# Finding the biaxial strain in the (0001) plane that gives Ti (P6/mmm) the wanted product of resistivity and mean free path

The aim is to locate the biaxial strain in the (0001) plane for which Ti (P6/mmm) has a product of resistivity and mean free path of 12.1 ×10⁻¹⁶ Ω m², accurate to 0.1 ×10⁻¹⁶ Ω m², and unnamed-code calculations at the PBEsol level serve this purpose. Calculations are available only at -1.5, -1, -0.5 and 0 %, so the answer has to be drawn from these settings.

The search begins at -0.5 %, where the result is 13.3 ×10⁻¹⁶ Ω m².

This value is too high, and since a single run cannot show which direction to take, a second run is made at -1 %, giving 12.5 ×10⁻¹⁶ Ω m².

The previous step fell short, though in the correct direction, and a run at -1.5 % beyond it gives 12.1 ×10⁻¹⁶ Ω m².

As this result falls within the tolerance around the target of 12.1 ×10⁻¹⁶ Ω m², the search stopped at this point.